Among 12 crystals of space group R-3m that contain gallium, we search for one with an elastic constant C44 of 26.7 GPa, within 3.0 GPa, calculating each candidate in turn with PET-OMAD-S in UPET.

Each candidate's formation energy comes from earlier calculations and appears in the table below.

```
candidate	formation energy (eV/atom)
GaInSb2	0.0209
Li3Ga2	-0.3371
Sc2GaIn2N5	-0.7731
Ga13Ge2	0.0847
GaB12C2	-0.0103
GaAlSb2	0.0308
GaInSe2	-0.4057
Y6ScGaN8	-1.6483
Sc4GaN5	-1.7056
GaAuTe2	-0.1188
ScGaN2	-1.1139
ScGaIn2N4	-0.4434
```

In earlier results for crystals of space group R-3m that contain gallium, candidates whose formation energy is higher mostly have an elastic constant C44 that is lower. This guides which one the search tries.

1. First up is ScGaN2, yielding 77.7 GPa.
2. Since the value lies above the target, we choose Li3Ga2 for its higher formation energy, -0.3371 eV/atom. Its result is 27.8 GPa.

This crystal fits the target, and the search finishes after two runs.